## Matching a target lattice parameter a within crystals of space group Pmmm that contain antimony

This search covers 14 crystals of space group Pmmm that contain antimony. The target lattice parameter a is 4.2755 Å, within 0.0400 Å. Candidates are calculated one after the other with PBEsol in VASP 6.6.1. The table gives the known mean atomic mass of each candidate.

| candidate | mean atomic mass (u) |
|---|---|
| AlIn3Sb4 | 107.3 |
| LiLaCdSbAs | 91.0 |
| Ba2AuSbS4 | 90.2 |
| NiCuPdSb | 87.6 |
| CaZn2BiSb | 100.3 |
| CaZn2SbN | 61.3 |
| CsKCa2Sb2 | 82.6 |
| SrCaSbI | 94.1 |
| AgSbS2 | 73.4 |
| LiLaCdSb2 | 100.4 |
| LiSbS2 | 48.2 |
| CaZn2SbP | 64.7 |
| TaSbO5 | 54.7 |
| Ba2AuSbSe4 | 113.7 |

Earlier data on crystals of space group Pmmm that contain antimony: mean atomic mass and lattice parameter a mostly rise together. So a higher mean atomic mass points to a larger lattice parameter a. This guides the selection.

LiLaCdSbAs is calculated first. The lattice parameter a is 4.1425 Å. The last result is too low, so the search moves to a higher mean atomic mass. LiLaCdSb2 (100.4 u) gives 4.2559 Å. It meets the target of 4.2755 Å within the tolerance. The search stops after two runs.